Target: a lattice parameter a of 12.886 Å for Nb2O5 (C2/c), within 0.005 Å. The setting to vary is the share of Nb replaced by V. All runs use MACE-MPA-0+D3(BJ) in MACE. Only 0, 5, 8.33 and 12.5 % can be used. Other settings are not available for runs.

First run: at 5 %, the value is 12.915 Å.

Too high so far. To find the direction, the next run is at 8.33 %. The result is 12.884 Å.

This is within the tolerance. The search ends.